The maximum zone-centre phonon frequency without LO shift of crystals of space group I-4 and the search for a target value

The aim is to find which of 13 crystals of space group I-4 has a maximum zone-centre phonon frequency without LO shift of 315.9 cm⁻¹, within 20.0 cm⁻¹. The maximum zone-centre phonon frequency without LO shift is calculated for one candidate at a time, with SevenNet-0 in SevenNet 0.13.0. Earlier calculations provide the volume per atom of the candidates. The following table summarises them.

| candidate | volume per atom (Å³) |
|---|---|
| YV2InO8 | 11.9 |
| Zn4SiGeO8 | 12.2 |
| In5As4P | 28.8 |
| ZrHfTiGeO8 | 10.8 |
| ZrHfSn2O8 | 11.8 |
| Cu2SnPbTe4 | 33.5 |
| Li2ZnSnS4 | 21.9 |
| Lu2NbVO8 | 11.9 |
| MgAlGaSe4 | 26.1 |
| TaOsBi2O8 | 13.8 |
| ZnAgSbO4 | 17.1 |
| CaTiSnPbO6 | 12.7 |
| LuYV2O8 | 11.9 |

Earlier results for crystals of space group I-4 show that those with a larger volume per atom mostly have a lower maximum zone-centre phonon frequency without LO shift. This guides the choice of candidates. Beginning with Zn4SiGeO8, the calculated maximum zone-centre phonon frequency without LO shift is 854.9 cm⁻¹. Since the result is too high, In5As4P is chosen next for its larger volume per atom of 28.8 Å³. It yields 281.5 cm⁻¹. A straight line through the last two results puts the target at a volume per atom of about 27.8 Å³. Of the crystals left, MgAlGaSe4 comes nearest (26.1 Å³) and gives 330.3 cm⁻¹. The target was 315.9 cm⁻¹, and this result lies within the tolerance. This crystal is therefore the one that was sought.